# Tuning the density of TaMoTe4 (P-6m2) by biaxial strain in the (0001) plane

Calculations with rev-vdW-DF2, performed in VASP, are used to determine the biaxial strain in the (0001) plane at which TaMoTe4 (P-6m2) attains a density of 8.25 g/cm³, within 0.02 g/cm³. No settings other than -2, -1, 0, +1 and +2 % are accessible to calculation.

The first run, at 0 %, gives 8.36 g/cm³. At this stage the result was too high. It is known that stretching a crystal usually lowers its density. Accordingly, the search moved to +1 %, where the calculated value was 8.25 g/cm³. This satisfies the tolerance. In total the search comprised two runs.